The question addressed here is at which strain along [111] under uniaxial stress the band gap of Mg3ZnO4 (Pm-3m) reaches 4.09 eV, within 0.01 eV. It is answered by HSE06@PBE calculations in GPAW. The calculations were performed on structures relaxed beforehand with PBE. Within the present scheme, calculations are possible exclusively at -4.5, -3, -1.5 and 0 %.

Starting at 0 %, the calculation returns 3.99 eV. The search began at an extreme of the available settings. The value obtained there was too low, which leaves only settings on one side. Of these, -1.5 % is taken next and gives 4.05 eV. From a linear estimate based on the last two runs, the target lies at about -2.5 %. The next run is therefore made at -3 %, the nearest available setting, and gives 4.09 eV. The target, 4.09 eV, is thus reached within the tolerance after three runs.

The following table collects all runs described above, in chronological order.

```
strain (%)	band gap (eV)
0	3.99
-1.5	4.05
-3	4.09
```